### Which of the crystals of space group P4/mmm has the wanted density of states near the Fermi level?

Task: among 9 crystals of space group P4/mmm, find one with a density of states near the Fermi level of 0.65 states/eV per atom, within 0.04 states/eV per atom. Each candidate is calculated separately with WC in SIESTA 5.4.2. Structures were not relaxed with the method used here but earlier, with PBEsol.

Below, the known mean atomic mass of each candidate is listed:

```
candidate   mean atomic mass (u)
La2AlFeO6                   45.7
FePt                       125.5
Sr2TiNbO6                   41.2
NiCu2Ru                     71.7
La2VCoS6                    58.0
La2NiSnO6                   55.1
Ti2AuPt                    121.9
HfTi2NiSi4                  55.7
Al2CuRu                     54.6
```

Among crystals of space group P4/mmm, earlier results show that a higher mean atomic mass mostly goes with a higher density of states near the Fermi level. We use this to choose the next candidate.

As a first candidate, La2AlFeO6 gives 0.25 states/eV per atom. That is too low, so the next candidate should have a higher mean atomic mass: NiCu2Ru, with 71.7 u. It gives 1.36 states/eV per atom. Taking a straight line through the last two points, the target falls at a mean atomic mass of about 55.1 u. Nearest among the rest is La2NiSnO6 at 55.1 u, giving 0.15 states/eV per atom. The last two results, joined by a straight line, point to a mean atomic mass of about 62.0 u. Of those left, La2VCoS6 with 58.0 u is nearest. It yields 0.67 states/eV per atom. Since the result lies within the tolerance, the search is over and this crystal is the one sought.